The task is to find the pressure at which Cs2O (R-3m) has a minimum direct gap of 1.94 eV, within 0.03 eV. Each trial is a PBE+D3 calculation in CP2K. The calculations can be carried out only at the following settings: 0, 0.5, 1 and 1.5 GPa.

A first calculation at 0 GPa yields 1.34 eV.
With the first run made at a limit of the range and its value too low, settings on only one side are left for consideration. 0.5 GPa is selected next. The result is 1.60 eV.
A linear estimate from the last two runs puts the target at roughly 1.15 GPa. The nearest setting we can use is 1 GPa, and there the result is 1.78 eV.
The straight line through the last pair of points crosses the target at about 1.44 GPa, so the next run is at 1.5 GPa, the nearest setting. It yields 1.93 eV.
We are within the tolerance, so the search is complete.